Matching a target net spin moment per atom within a set of crystals that contain vanadium

The target is a net spin moment per atom of 0.56 μB ± 0.03 μB. Among 12 crystals that contain vanadium, candidates are calculated one by one using HSE06 (unnamed code). The density of states near the Fermi level of the candidates, known from previous calculations, is listed below.

```
candidate,DOS within 0.2 eV of the Fermi level (states/eV per atom)
VAu3 (Cu3Au type),0.35
V2Zn5Al (C222),0.28
V2Co4Si3Ge (Amm2),0.17
V2CoNi2Si4 (P3m1),0.27
VRh (CsCl type),0.53
HfNbV2N4 (P4/mmm),0.29
VCo (CsCl type),0.23
VSnO2 (R-3m),0.11
Hf3VN4 (Pmmm),0.18
VPbO2 (R-3m),0.10
VPt (CsCl type),0.77
V2Zn5Pt (C222),0.31
```

Previous results for crystals that contain vanadium establish a tendency for the net spin moment per atom to be larger where the density of states near the Fermi level is higher. The search makes use of this.

For VSnO2, the first candidate, the calculated net spin moment per atom is 0.49 μB.

The result is too low. Next is a crystal with a higher density of states near the Fermi level: Hf3VN4, with 0.18 states/eV per atom. It gives 0.26 μB.

Contrary to the rule, the result for Hf3VN4 is further from the target. Density of states near the Fermi level therefore does not fully control the result. To bring the value up toward the target, we try a higher density of states near the Fermi level. V2Zn5Pt, at 0.31 states/eV per atom, gives 0.57 μB.

This crystal meets the criterion. The search ends after three runs.